On the pressure at which NaCl (rock salt) attains a prescribed change in volume per atom

To find the pressure that brings the change in volume per atom of NaCl (rock salt) to -17.161 % within 0.600 %, a series of PBE+D3(BJ) calculations was run in SIESTA. Calculations are, however, available only at 2, 4, 6 and 8 GPa, so the answer must be drawn from these settings alone.

We begin at 4 GPa, which gives -10.466 %. This is too high, and a single run does not show in which direction to proceed, so a second run is made at 2 GPa. It gives -5.966 %.

Since the previous step led away from the target, the setting is taken to 6 GPa on the other side, where the result is -14.193 %. On a linear estimate, the target should be met at approximately 7.4 GPa. The closest setting on offer is 8 GPa, and there the result is -17.102 %. The target of -17.161 % is thereby met to within the tolerance, and the search stops here.